The question is at which share of Ti replaced by Zr the shear modulus of TiN (rock salt) reaches 186.77 GPa, within 2.00 GPa. Calculations with PBEsol in Quantum ESPRESSO answer it. The permitted settings are 0, 25, 50, 75 and 100 %. Runs at other settings are not possible.

The search starts at 50 %. The value there is 173.51 GPa. The target is higher. With one run only, the way to go is unclear. The next run is at 25 %. It gives 185.75 GPa. The result matches the target of 186.77 GPa within the tolerance. The search stops after two runs.